### Screening crystals that contain selenium for a target mean nearest-neighbour distance

This section describes a search among 10 crystals that contain selenium for one whose mean nearest-neighbour distance equals 2.475 Å, within 0.020 Å. Each candidate is calculated individually with PET-MAD-S 1.6+D3(BJ) in UPET 0.3.1.

The known values of mean atomic mass for the candidates are given below.

\begin{tabular}{lr}
\hline
candidate & mean atomic mass (u) \\
\hline
Al4TeSeS2 (P3m1) & 47.3 \\
Ca2Zn2SeS3 (P3m1) & 48.3 \\
Al2TeSe (R3m) & 65.1 \\
WMoSe4 (Pmmn) & 99.3 \\
Al4TeSe2S (R3m) & 53.2 \\
BiSbSe3 (Cm) & 113.5 \\
Y4As2Se3 (P-6m2) & 82.5 \\
WMoSe2S2 (Pm) & 83.6 \\
GaIn3Se4 (Pm) & 91.3 \\
GeSnSeS3 (P3m1) & 61.1 \\
\hline
\end{tabular}

In earlier results for crystals that contain selenium, those with a higher mean atomic mass have mostly shown a larger mean nearest-neighbour distance. The search makes use of this relation when selecting candidates.

1. The first calculation is carried out for WMoSe4 and yields a mean nearest-neighbour distance of 2.521 Å.
2. Being above the target, this result points to a crystal with a lower mean atomic mass. GaIn3Se4, whose mean atomic mass is 91.3 u, gives 2.570 Å.
3. Against the expected trend, GaIn3Se4 lies further from the target than before. The mean atomic mass evidently does not determine the result alone, and the search proceeds. Since the result exceeds the target, the next candidate should have a lower mean atomic mass. Y4As2Se3, at 82.5 u, is selected and yields 2.826 Å.
4. The outcome for Y4As2Se3 runs against the rule of thumb, as it moves away from the target. The mean atomic mass is therefore not a complete guide, and further candidates are considered. As the result is too high, a candidate with a lower mean atomic mass is taken next. For Ca2Zn2SeS3 (48.3 u), the calculation gives 2.485 Å.

With 2.485 Å, Ca2Zn2SeS3 satisfies the target, and no further candidates need to be calculated.